### Finding a crystal with a chosen minimum direct gap among crystals that contain gallium

Calculations with vdW-DF-cx in SIESTA 5.4.2, one candidate at a time, are used to find which of 10 crystals that contain gallium has a minimum direct gap of 0.965 eV, within 0.060 eV.

Before the search, we gather the mean nearest-neighbour distance of each candidate from earlier calculations into a table.

```
candidate           mean nearest-neighbour distance (Å)
Mg2GaCuTe4 (I-42m)                                 2.66
GaBO3 (R-3c)                                       1.51
GaInTe2 (P-6m2)                                    2.71
Ga2O3 (C2/m)                                       1.89
Ga4TeSe3 (P3m1)                                    2.51
GaIn5P6 (P-4m2)                                    2.53
GaInSe2 (P-6m2)                                    2.57
GaInS2 (P-6m2)                                     2.46
GaAlAs2 (Cm)                                       2.48
Ga3P2N (Cmc2_1)                                    2.12
```

We can be guided by a trend seen before in crystals that contain gallium: those with a larger mean nearest-neighbour distance mostly have a smaller minimum direct gap. A calculation for GaInSe2 comes first and yields 0.415 eV. The value falls short, which points to a crystal with a smaller mean nearest-neighbour distance. For GaInS2 (mean nearest-neighbour distance 2.46 Å) the calculation yields 0.994 eV. The result fits the target of 0.965 eV, so this is the crystal we wanted. In all, the search took two runs.